Which of the crystals of space group Amm2 that contain sulfur has the wanted density of states near the Fermi level

Among 11 crystals of space group Amm2 that contain sulfur, I looked for one with a density of states near the Fermi level of 0.20 states/eV per atom to within 0.02 states/eV per atom, running PBEsol in VASP on one candidate after the other.

The following list gives the mean atomic mass of each candidate, known in advance.

```
candidate  mean atomic mass (u)
TaCuS3                       68
AuBiS2                      118
ZrTeS5                       54
CuBiS2                       84
AuSbSeS                     107
CdCu3S4                      54
CuPS2                        40
TaNbS5                       62
CdAu2GeS4                    88
RuPbSO3                      65
TaVS5                        56
```

Among crystals of space group Amm2 that contain sulfur, a higher mean atomic mass has mostly gone with a lower density of states near the Fermi level in earlier results, so the next candidate is chosen accordingly. For ZrTeS5, the first candidate, the result is 0.41 states/eV per atom. Too high. The next candidate is CdAu2GeS4, whose mean atomic mass is higher at 88 u, and it gives 0.34 states/eV per atom. The result is above the target, so I moved to a crystal with a higher mean atomic mass, namely AuSbSeS at 107 u. It gives 0.24 states/eV per atom. Drawing a straight line through the last two results gives a mean atomic mass of roughly 115 u. The closest remaining match is AuBiS2 at 118 u, with a result of 0.21 states/eV per atom. The value is acceptably close to 0.20 states/eV per atom, which makes this crystal the answer.